Search for a target band gap among crystals of space group P2

Among 14 crystals of space group P2, we searched for one with a band gap of 4.36 eV to within 0.20 eV. Each candidate was calculated in turn with r2SCAN as implemented in VASP. The volume per atom of each candidate is known from earlier calculations and is listed below.

```json
[
  {"candidate": "HfSi2SnO8", "volume per atom (Å³)": 10.9},
  {"candidate": "SiGePbO6", "volume per atom (Å³)": 17.6},
  {"candidate": "LuYTaNbO8", "volume per atom (Å³)": 12.1},
  {"candidate": "Si10GeSn5", "volume per atom (Å³)": 24.4},
  {"candidate": "GeSn3Pb4", "volume per atom (Å³)": 36.8},
  {"candidate": "Sc6AlInN8", "volume per atom (Å³)": 11.3},
  {"candidate": "Nb2GaInO8", "volume per atom (Å³)": 11.4},
  {"candidate": "ZrTiSi2Ge2", "volume per atom (Å³)": 16.2},
  {"candidate": "NbSiO4", "volume per atom (Å³)": 17.3},
  {"candidate": "LaLuTaNbO8", "volume per atom (Å³)": 12.9},
  {"candidate": "AlGa2InP2N2", "volume per atom (Å³)": 16.4},
  {"candidate": "HfSi2GeO8", "volume per atom (Å³)": 10.2},
  {"candidate": "ZrTaWSi6", "volume per atom (Å³)": 14.7},
  {"candidate": "Lu2TaNbO8", "volume per atom (Å³)": 11.9}
]
```

The search is guided by a trend seen in earlier results for crystals of space group P2. In these, a larger volume per atom is mostly accompanied by a smaller band gap.

The first candidate was AlGa2InP2N2, with a band gap of 0.00 eV. With the result below the target, we turned to HfSi2GeO8, whose volume per atom of 10.2 Å³ is smaller. It yielded 4.47 eV. It is therefore the crystal that was looked for. The search required two runs.